## Finding the strain along [001] under uniaxial stress that gives SrCu2O2 (I4_1/amd) a chosen static permittivity

We seek the strain along [001] under uniaxial stress at which SrCu2O2 (I4_1/amd) has a static permittivity of 13.1, to within 0.1, and we use r2SCAN in the unnamed code to find it. Our calculations admit no settings other than -2, -1, 0, +1 and +2 %.

The first run, at 0 %, gives 13.5. The value exceeds the target, and one point alone gives no direction. We therefore run at +1 % and find 13.1. The result is close enough to the target of 13.1, so no further run is needed.